# A target mean nearest-neighbour distance among crystals of space group P-4m2 that contain arsenic

The search covers 9 crystals of space group P-4m2 that contain arsenic. Target: a mean nearest-neighbour distance of 2.59 Å, within 0.02 Å. Each candidate is calculated in turn, with PBE in Quantum ESPRESSO 7.5. For every candidate, the mean atomic mass is already known:

| candidate | mean atomic mass (u) |
|---|---|
| Al2BiAs | 84.5 |
| Al2AsN | 35.7 |
| GaSbAs2 | 85.3 |
| Ga2AsN | 57.1 |
| Ga2SbAs | 84.0 |
| LiTlSnAs2 | 96.0 |
| B2AsN | 27.6 |
| In2AsN | 79.6 |
| LiAgSnAs2 | 76.7 |

Earlier results cover crystals of space group P-4m2 that contain arsenic. In these, the mean nearest-neighbour distance is mostly larger where the mean atomic mass is higher. The search uses this as a guide.

First up: B2AsN, with a calculated mean nearest-neighbour distance of 1.79 Å. Too low. GaSbAs2, with a higher mean atomic mass of 85.3 u, comes next. It yields 2.60 Å. This is the crystal sought. The search ends.